We calculate the band gap of 13 crystals that contain nitrogen one by one with HSE06 in VASP until one reaches 1.39 eV within 0.10 eV. The crystal structures come from an earlier relaxation with r2SCAN. The mean atomic mass of each candidate is already known and appears in the following table.

| candidate | structure | mean atomic mass (u) |
|---|---|---|
| Y2Sc4AlIn3N10 | C2 | 43 |
| In5AsP3N | Imm2 | 76 |
| AlIn2Sb2N | I-4m2 | 86 |
| Al4SbAs2N | Pmm2 | 49 |
| Zr3HfN4 | C2/m | 64 |
| GaN | NiAs type | 42 |
| YScInN3 | I4mm | 48 |
| CaZrN2 | R-3m | 40 |
| ScN | WC type | 29 |
| Al3B3Sb2PN3 | P31m | 36 |
| GaAl3N4 | R-3m | 26 |
| Y6ScInN8 | R-3m | 50 |
| Hf4CN3 | Cmmm | 96 |

The choice follows a trend from earlier results for crystals that contain nitrogen: where the mean atomic mass is higher, the band gap is mostly smaller.

We begin with GaN, which gives 2.64 eV.

The result is too high. A higher mean atomic mass points to Zr3HfN4, with 64 u, and the calculation gives 0.00 eV.

A straight line through the last two results puts the target at a mean atomic mass of about 52 u. Of the remaining candidates, Y6ScInN8 comes closest, with 50 u, and gives 1.35 eV.

The value lies within the tolerance, so this is the crystal in question and no further candidates need checking.